This section records a search among 9 crystals of space group P4/nmm that contain selenium for one with a minimum direct gap of 3.2 eV, with a tolerance of 0.1 eV. Candidates are calculated one after another with r2SCAN using GPAW. The search is guided by the mean atomic mass, known for all candidates and given below.

```
candidate,mean atomic mass (u)
NaAgSe,69.94
KLiSe,41.67
CuBiSeO,91.87
Cd2SeS,83.96
CsNaSe,78.29
KNaSe,47.02
Ge2SeS,64.07
Pb2SeS,131.36
ZrSeO,62.06
```

In earlier results for crystals of space group P4/nmm that contain selenium, a smaller minimum direct gap was mostly found where the mean atomic mass was higher. This relation, limited to crystals of space group P4/nmm that contain selenium, is used to select candidates. For CsNaSe, the first candidate, the minimum direct gap comes out at 2.8 eV. Since the result falls short of the target, NaAgSe is chosen next for its lower mean atomic mass of 69.94 u. Its value is 0.7 eV. The result for NaAgSe moved away from the target, against the rule of thumb, so mean atomic mass is not all that counts. The search continues. Since the result falls short of the target, KLiSe is chosen next for its lower mean atomic mass of 41.67 u. Its value is 3.3 eV. Being within the tolerance, this crystal satisfies the search, and no further candidates are examined.